The task is to find the biaxial strain in the (0001) plane at which SnSb2Te2Se2 (R-3m) has a mean nearest-neighbour distance of 2.985 Å, within 0.001 Å, using r2SCAN calculations in VASP. Runs are possible at -1.6, -0.8, 0, +0.8 and +1.6 %, and at no other settings.

The search opens at 0 %, with a result of 2.970 Å. The result so far is too low, and physics points the way: stretching a crystal usually moves its atoms apart. Moving accordingly to +0.8 % gives 2.978 Å. Drawing a straight line through the last two results points to roughly +1.50 %. The closest setting on offer, +1.6 %, yields 2.985 Å. Close enough: the search is complete.

For reference, the following table collects each run from the account above, in the order it was done.

| strain (%) | mean nearest-neighbour distance (Å) |
|---|---|
| 0 | 2.970 |
| 0.8 | 2.978 |
| 1.6 | 2.985 |